For Mo (bcc), we search for the share of Mo replaced by Ta that gives a bulk modulus of 190.8 GPa, within 3.0 GPa, using EAM as implemented in LAMMPS 22 Jul 2025. We compute this quantity only at 0, 25, 50, 75 and 100 %.

A first calculation at 75 % gives 204.0 GPa. This is too high, and a single run does not show which way to go, so we add a second run at 100 %, which gives 192.4 GPa. This result lies within the tolerance, and the search ends.